Which of the crystals that contain platinum has the wanted mean nearest-neighbour distance

I wanted one of 16 crystals that contain platinum with a mean nearest-neighbour distance of 2.80 Å, within 0.03 Å. The candidates were calculated one by one with PBE in VASP 6.6.1.

Here are the candidates with their known mean atomic mass:

| candidate | structure | mean atomic mass (u) |
|---|---|---|
| Fe2CoPt3Rh2 | Pmm2 | 120.2 |
| PtS | P4_2/mmc | 113.6 |
| Al3CuAg3Pt | P4mm | 82.9 |
| AuPt7 | Fm-3m | 195.3 |
| Sr2FePtO6 | P4/mmm | 52.2 |
| Pt2NCl | P4_2 | 109.9 |
| K2PtI6 | Fm-3m | 115.0 |
| Al3Pt2 | P-3m1 | 94.2 |
| Co2Pt2Si3Ge | Pm | 83.1 |
| TiPtN2 | R-3m | 67.7 |
| TiNbAl2Pt4 | P4/mmm | 121.9 |
| Pd3PtSi2Ge2 | Pm | 89.5 |
| LaPtSi3 | I4mm | 83.6 |
| FeNi2Pt | P4mm | 92.1 |
| Al3NiPtRh | P4mm | 72.9 |
| TiCoPtRu | Pmmm | 100.7 |

For crystals that contain platinum, earlier results suggest that those with a higher mean atomic mass mostly have a larger mean nearest-neighbour distance too. That helps narrow down which candidate to try. Starting with PtS, the calculated mean nearest-neighbour distance is 2.33 Å. Since the result is below the target, I picked a crystal with a higher mean atomic mass, TiNbAl2Pt4 with 121.9 u, and got 2.74 Å. The value falls short, so the search moves to a higher mean atomic mass. AuPt7, with 195.3 u, comes out at 2.82 Å. It's within the tolerance, so this is the one. Total: three runs.